This section finds the strain along [110] under uniaxial stress that gives SiC (zinc blende) a minimum direct gap of 4.827 eV, within 0.010 eV. All runs used optB88-vdW as implemented in CP2K. Only -2.4, -1.6, -0.8 and 0 % are available as settings for the runs.

Starting at 0 %, we obtain 4.867 eV. The first run, at one end of the range of settings, gave a value above the target. All remaining settings lay on one side of it. We therefore ran -1.6 % next, which gave 4.723 eV.

A straight line through the last two runs reaches the target at about -0.44 %. The nearest available setting is -0.8 %, which gives 4.800 eV. Neither -0.8 % nor 0 % gives a result within the tolerance, although the two settings are neighbours and the target of 4.827 eV lies between their results. The best result is 4.800 eV, for -0.8 %. A straight line through both results reaches the target at roughly -0.48 %.